We want to find the pressure at which InN (wurtzite) has a c-axis phonon-limited electron mobility at 300 K of 4461 cm²/(V s), with a tolerance of 60 cm²/(V s). To do this, we run PBEsol calculations in Quantum ESPRESSO at several settings. Mobilities combine HSE06 bands (VASP) with GGA electron–phonon couplings (Quantum ESPRESSO). Only a fixed set of settings is available for the runs, namely 0, 1.5, 3 and 4.5 GPa.

We begin at 3 GPa and obtain 3528 cm²/(V s). The value is too low so far. Since one result says nothing about the direction, we try a second setting, 0 GPa, and obtain 4459 cm²/(V s). This meets the target within the tolerance, and the search stops here. All together, two runs were made.